The biaxial strain in the (001) plane that brings FeF2 (rutile) to a chosen minimum direct gap

At what biaxial strain in the (001) plane does the minimum direct gap of FeF2 (rutile) reach 1.23 eV, within 0.01 eV? Calculations with rSCAN in Quantum ESPRESSO answer the question. The geometries used here were relaxed in advance with r2SCAN. The calculations could be run only at -1, 0, +1 and +2 %.

The search begins at 0 %, which gives 1.17 eV. Too low, then. One point alone does not reveal the direction, so the next run is at +1 %. It returns 1.12 eV. A linear estimate from the last two runs puts the target near −1.2 %. We run at −1 %, the nearest setting. The result is 1.23 eV. It lies within the tolerance of the target. No further run is needed.